The question is at which pressure the density of Mn2CoNi (Pmmm) reaches 8.632 g/cm³, within 0.030 g/cm³. I answered it with PBE calculations in Quantum ESPRESSO 7.5. Any run would have to use one of 0, 4, 8 and 12 GPa.

At 0 GPa, the first result is 8.429 g/cm³. Right now the value is too low. Since pressure raises the density, I moved to 8 GPa. The value there is 8.803 g/cm³. A linear estimate through the last two runs points to about 4.3 GPa. 4 GPa is the nearest setting available, and it gives 8.624 g/cm³. That result meets the target within the tolerance. No further runs are needed.